# Choosing among crystals that contain zirconium by their densities

Among 11 crystals that contain zirconium, we look for one with a density within 0.200 g/cm³ of 4.761 g/cm³. Calculations with vdW-DF2 in SIESTA are run for one candidate at a time.

The following table gives the known mean atomic mass for each candidate.

| candidate | structure | mean atomic mass (u) |
|---|---|---|
| SrZrO3 | Cm | 45.4 |
| BaSrZrHfO6 | Pmmm | 59.1 |
| Zr8O13 | R-3 | 44.7 |
| MgZrO3 | Cm | 32.7 |
| Zr2HfTiSi4 | Pm | 65.1 |
| ZrTaC2 | R-3m | 74.0 |
| Sr2ZrRuO6 | Pmna | 46.4 |
| ZrTiPb2O6 | Cm | 64.9 |
| CaZrO3 | Cm | 35.9 |
| ZrHfPb2O6 | Cm | 78.0 |
| Ba3Zr2SnO9 | P4/mmm | 57.1 |

The choice is guided by earlier results for crystals that contain zirconium, in which a higher mean atomic mass mostly comes with a higher density.

For the first candidate, ZrHfPb2O6, the calculation gives 8.316 g/cm³. Too high. A lower mean atomic mass should help, so the next candidate is Sr2ZrRuO6, with a mean atomic mass of 46.4 u. It gives 5.436 g/cm³. From a straight line through the two latest results, we expect the target near a mean atomic mass of 39.0 u. The nearest remaining candidate is CaZrO3, with 35.9 u, which gives 4.235 g/cm³. A straight line through the last two results puts the target at a mean atomic mass of about 40.5 u. Among the remaining candidates, Zr8O13 comes nearest, with 44.7 u, and gives 4.785 g/cm³. Its value matches the target of 4.761 g/cm³ within the tolerance, and the search stops after four runs.